The biaxial strain in the (001) plane at which TiTa2Al9 (Fmmm) reaches a target mean nearest-neighbour distance

We look for the biaxial strain in the (001) plane that brings the mean nearest-neighbour distance of TiTa2Al9 (Fmmm) to 2.7046 Å within 0.0005 Å, using PET-OMat-S in UPET 0.3.1. The set of possible settings consists of 0, +0.5, +1 and +1.5 % and nothing in between.

The first run, at 0 %, gives 2.7057 Å. We start at the end of the available settings, and the value comes out too high. The remaining settings all lie on one side, so we take +1 % next and find 2.6996 Å. The target lies between the results at 0 % and +1 %, so we run at +0.5 %, between them. It gives 2.7044 Å. With this run the target 2.7046 Å is met within the tolerance. The search is complete after three runs.